For LiF (rock salt), the share of Li replaced by Na giving a mean nearest-neighbour distance of 2.31 Å within 0.02 Å is located with PET-OMAD-S calculations in UPET. Only 0, 25, 75 and 100 % are supported as settings for new runs.

At 75 %, a value of 2.27 Å is obtained. This is too low, and the direction is not yet known, so a second run is made at 0 %. It gives 2.00 Å. Going the other way, a run at 100 % gives 2.32 Å. This result lies within the tolerance of the target value, so no further runs were made. From interpolation between the runs, about 95.0 % would give exactly 2.31 Å.